**Screening crystals of space group Cm for a target maximum zone-centre phonon frequency without LO shift**

Among 13 crystals of space group Cm, I look for one whose maximum zone-centre phonon frequency without LO shift is 184.97 cm⁻¹ within 20.00 cm⁻¹. Each candidate gets its own MACE-MPA-0 calculation in MACE. The table gives the bulk modulus of each candidate, taken from earlier calculations.

```
candidate   bulk modulus (GPa)
Si10GePb                 74.49
TaSi5SnC5               158.41
AlGa2InSe6               45.45
YAs3O8                   70.76
MgZn2CdTe4               39.74
Sc4TiPN4                132.62
Al4SbAs3                 71.28
Mg5SeS4                  54.35
Co2NiRuSi8              171.87
Si3Ge3Sn2                64.93
InCd2AgSe4               38.64
Ta3VN5                  230.39
NiCu4Ag                 130.15
```

Among crystals of space group Cm, a higher bulk modulus has mostly gone with a higher maximum zone-centre phonon frequency without LO shift in earlier results, and this guides my choice.

My first run is for TaSi5SnC5, and the result is 744.44 cm⁻¹. Above the target. A crystal with a lower bulk modulus comes next, InCd2AgSe4 with 38.64 GPa, giving 197.17 cm⁻¹. With this crystal the search is complete after two runs.